Which pressure gives ZrO2 (P2_1/c) the wanted volume per atom

The task is to find the pressure that gives ZrO2 (P2_1/c) a volume per atom of 11.80 Å³ within 0.03 Å³. Each run is a PBE calculation in the unnamed code. Only -1, 0, 3 and 7 GPa are available as settings for the runs.

I started at 7 GPa, which gives 11.51 Å³. So far the value is too low. The next setting follows from the fact that pressure lowers the volume per atom, which points to 3 GPa. Its result is 11.82 Å³. That meets the target within the tolerance, and the search ends there.